Setting the volume per atom of ZrHClO (Pmm2) through the biaxial strain in the (001) plane

For ZrHClO (Pmm2), a volume per atom of 14.4 Å³ is wanted, within 0.1 Å³. The biaxial strain in the (001) plane that gives it is found from PBE calculations in SIESTA. No settings other than -1.6, -0.8, 0, +0.8 and +1.6 % can be used for the runs.

At 0 %, a first value of 14.1 Å³ is obtained. The present value is too low. The side to search is set by a known relation: stretching a crystal usually gives it more volume. Accordingly +1.6 % is used. It yields 14.4 Å³. This is within the tolerance, and the search ends.